Adjusting pressure to reach a chosen c-axis lattice thermal conductivity at 300 K in CdSe (wurtzite)

Task: set the pressure so that the c-axis lattice thermal conductivity at 300 K of CdSe (wurtzite) is 7.66 W/(m K), within 0.20 W/(m K). Method: PET-OMAD-S. Program: UPET 0.3.1. Only the settings 0, 1, 2 and 3 GPa can be computed.

Start at 0 GPa. The run gives 8.67 W/(m K). Run 1 was at an end of the available range. The value was too high. The search continues on the one remaining side. Setting 1 GPa gives 7.55 W/(m K). This is close enough. The search stops. An interpolation between runs gives about 0.90 GPa for exactly 7.66 W/(m K).